To find the pressure that gives Pd3Se2 (R32) a lattice parameter a of 6.26 Å (within 0.01 Å), I ran a series of HSEsol calculations in the unnamed code. Of all the settings one might want, only 0, 2.5, 5, 7.5 and 10 GPa can actually be computed.

A first run at 0 GPa comes out at 6.37 Å. The value so far is too high. Since pressure usually shortens the lattice parameters, the next setting to try is 5 GPa, which gives 6.29 Å. The linear estimate from the last two runs is about 6.9 GPa. The nearest setting I can use is 7.5 GPa, and it gives 6.26 Å. This result is close enough to 6.26 Å, and the search ends after three runs.